## Finding the strain along [0001] under uniaxial stress that gives ReB2 (P6_3/mmc) a chosen mean nearest-neighbour distance

The task here is to find the strain along [0001] under uniaxial stress that brings the mean nearest-neighbour distance of ReB2 (P6_3/mmc) to 1.9485 Å, with a tolerance of 0.0006 Å. The answer comes from calculations with PBEsol using VASP. Calculations are available only at the following settings: -1, -0.5, 0, +0.5 and +1 %.

Our starting point is 0 %, which gives 1.9546 Å.

The value so far is too high. Since stretching a crystal usually moves its atoms apart, the next setting should lie on the side this indicates, so we try −1 %. It gives 1.9488 Å.

The search therefore ends after two runs, since the result is within the tolerance.